This section follows a search through 9 crystals of space group Ia-3 for a mean nearest-neighbour distance of 2.483 Å, with a tolerance of 0.020 Å, where each candidate was calculated in turn with SevenNet-l3i5 in SevenNet 0.13.0.

The mean atomic mass, already known for each candidate, is listed in the following table.

```
candidate  mean atomic mass (u)
C                            12
La2O3                        65
Al2O3                        20
Si                           28
Y2O3                         45
Lu2O3                        80
Ge                           73
Sn                          119
In2O3                        56
```

Earlier results for crystals of space group Ia-3 show that those with a higher mean atomic mass mostly have a larger mean nearest-neighbour distance, and this guided the choice of candidates.

Si is taken first, and its mean nearest-neighbour distance comes to 2.331 Å. To raise the value, the search moves to a higher mean atomic mass and takes Y2O3 (45 u), which gives 2.273 Å. With Y2O3, the value moves away from the target rather than toward it, so the mean atomic mass cannot be the whole story. The search therefore continues. Since the result lies below the target, the next candidate has a higher mean atomic mass. It is La2O3, at 65 u, and it gives 2.427 Å. Drawing a straight line through the last two points gives a mean atomic mass of roughly 72 u for the target, and the nearest remaining candidate, Ge (73 u), yields 2.481 Å. The value is close enough to 2.483 Å to identify this crystal as the one sought, after four runs.